Let me now determine at which biaxial strain in the (001) plane the mean nearest-neighbour distance of Cu (fcc) equals 2.5172 Å to within 0.0030 Å. I calculate it with EAM, running LAMMPS 22 Jul 2025. Runs are possible at -2.4, -1.6, -0.8 and 0 %, and at no other settings.

I begin at -0.8 %, which gives 2.5357 Å. So far the result is too high, and I know that stretching a crystal usually moves its atoms apart. That points me to -1.6 %. It gives 2.5153 Å. This is close enough to the target of 2.5172 Å, and the search ends after two runs.